Finding the thickness of a film with (10-10) faces that gives MgTe (wurtzite) a chosen minimum direct gap

For MgTe (wurtzite), we search for the thickness of a film with (10-10) faces that brings the minimum direct gap to 2.23 eV, accepting any result within 0.02 eV. All runs use LDA in CP2K 2026.2. Before these calculations, all structures were relaxed with a different method, PBE. Runs are available at 4, 8, 12 and 16 Å and at no other settings.

The search opens with a run at 16 Å, which gives 2.18 eV. With the starting setting at the edge of what is available and its result below the target, the search can only proceed in one direction. It moves to 8 Å, where the calculation returns 2.32 eV.

With the target between the values at 8 Å and 16 Å, the next setting is 12 Å, inside that range, and it yields 2.23 eV. This is within the tolerance, so the search is complete.